# A crystal with the target longitudinal speed of sound among crystals of three elements

I looked for a crystal among 9 crystals of three elements with a longitudinal speed of sound of 8.16 km/s, within 0.20 km/s, calculating the longitudinal speed of sound for one candidate at a time with PET-OMat-S+D3(BJ) in UPET 0.3.1. The table below gives the volume per atom of every candidate, taken from earlier calculations.

| candidate | volume per atom (Å³) |
|---|---|
| Sc2AlN3 (R3) | 12.26 |
| ZrPtSi (half-Heusler) | 18.61 |
| LaScSe3 (Pnma) | 25.04 |
| Ga5CuS8 (P-42m) | 20.18 |
| Al5InP6 (C222) | 21.02 |
| AlInBi2 (P-4m2) | 35.31 |
| SiGeSn2 (R3m) | 28.03 |
| MgMnSe2 (Cm) | 25.22 |
| Hg4TeS3 (P-43m) | 28.15 |

Earlier results for crystals of three elements show that those with a larger volume per atom mostly have a lower longitudinal speed of sound. I used this to guide the choice of the next candidate. The first candidate is SiGeSn2, whose longitudinal speed of sound comes out as 4.33 km/s. Since the result falls short of the target, the next candidate has a smaller volume per atom. I took Sc2AlN3 (12.26 Å³) and obtained 8.07 km/s. The search therefore ends here, with this crystal as the one sought.